Target band gap within sheets that contain gallium

This search goes through 9 sheets that contain gallium looking for a band gap of 2.39 eV (tolerance 0.08 eV). Each candidate is calculated on its own, using r2SCAN+D3(BJ)-ATM in the unnamed plane-wave code.

Below is the mean nearest-neighbour distance per candidate, as found in earlier calculations.

| candidate | form | mean nearest-neighbour distance (Å) |
|---|---|---|
| GaSe | 3 layers | 2.445 |
| Ga2TeSe | 4 layers | 2.498 |
| GaS | 2 layers | 2.327 |
| Li3AlGa2S6 | 2 layers | 2.318 |
| GaSbTe2Se | single layer | 2.809 |
| Al2GaInTeSe3 | 4 layers | 2.491 |
| GaInTeS | parallel, S over Ga | 2.588 |
| GaInTe2 | 3 layers | 2.685 |
| GaTeCl | single layer | 2.325 |

The choice is guided by earlier results for sheets that contain gallium, where a larger mean nearest-neighbour distance mostly came with a smaller band gap.

First candidate: GaSbTe2Se, with a band gap of 0.00 eV. Too low, so we chose GaSe, with a smaller mean nearest-neighbour distance of 2.445 Å. It gives 1.86 eV. Linear estimate: a mean nearest-neighbour distance of about 2.341 Å. The nearest remaining candidate is GaS at 2.327 Å, which gives 2.40 eV. GaS does it, with 2.40 eV. That is three runs in total.